At what biaxial strain in the (001) plane does the volume per atom of InSb (rock salt) reach 27.92 Å³, to within 0.03 Å³? We answer this with calculations using PBEsol in VASP 6.6.1. The runs are restricted to 0, +0.5, +1 and +1.5 %, and no other settings can be used.

A first run at 0 % yields 27.50 Å³. The current value is too low, and stretching a crystal usually gives it more volume. This points towards +0.5 %, where the result is 27.71 Å³. A linear estimate from the last two runs puts the target at about +1.00 %. The nearest setting we can use is +1 %, giving 27.91 Å³. With 27.91 Å³ at +1 %, the target is met, after three runs in all.